The question taken up next concerns SrBiAsO6 (P312): which biaxial strain in the (0001) plane gives it a mean nearest-neighbour distance of 1.9697 Å, to within 0.0020 Å? It is settled by calculations with PET-OMAD-S in UPET. Calculations are available at -2.4, -1.2, 0, +1.2 and +2.4 % and at no other settings.

At +2.4 %, the starting point, the result is 1.9952 Å. The value so far is too high. Since stretching a crystal usually moves its atoms apart, the next setting is 0 %, which gives 1.9783 Å. Fitting a straight line to the last two runs gives an estimate of about -1.2 % for the target. With -1.2 % as the nearest available setting, the result is 1.9704 Å. That is close enough to the target of 1.9697 Å, so no further run is needed.

In the table below, the runs are listed once more, in the order in which they were performed.

```
strain (%)  mean nearest-neighbour distance (Å)
2.4                                      1.9952
0                                        1.9783
-1.2                                     1.9704
```